Target: a Young's modulus of 377.78 GPa, within 7.00 GPa. The candidates are 14 crystals of space group P-3m1. Their Young's modulus is calculated one by one with PET-OMat-S in UPET 0.3.1. The table below shows the volume per atom for each candidate. These values come from earlier calculations.

```
candidate     volume per atom (Å³)
NbMnBi2                      23.92
NbMnAs2                      16.97
CrGeTe2                      25.84
NiAgSn2                      20.45
Fe5NiTe6                     18.27
NbMnSb2                      20.96
Mn3Zn2Co6Sb                  12.07
Fe2Ni9Pt                     11.41
BaSrIn4P4                    27.80
Rb4PdPtC4                    27.24
Zr2CrCN2                     11.28
Ga3Fe3Co4Ni2                 11.80
CaCdO2                       16.38
FeNi2Ir                      12.30
```

Earlier results for crystals of space group P-3m1 show a trend. Those with a larger volume per atom mostly have a lower Young's modulus. This guides the choice. The rule applies only to crystals of space group P-3m1. The first candidate is Fe2Ni9Pt. Its Young's modulus comes out at 232.86 GPa. The value falls short. A smaller volume per atom should help. Zr2CrCN2 has 11.28 Å³ and gives 381.55 GPa. This crystal is the one sought. The search ends.